The aim is to find the biaxial strain in the (001) plane that brings the volume per atom of ScPO4 (I-4) to 22.28 Å³, within 0.01 Å³. Each run is a PBE calculation in CP2K. For reference, the available settings are 0, +0.8, +1.6 and +2.4 %, and no others.

At 0 %, the first calculation yields 22.15 Å³. So far the result is too low, and stretching a crystal usually gives it more volume. The search therefore continues with +0.8 %, and the value becomes 22.23 Å³.

A linear estimate from the last two runs puts the target near +1.30 %. The closest setting that can be used is +1.6 %, and it gives 22.28 Å³. With this, the target of 22.28 Å³ is reached within the tolerance, and no further runs are needed.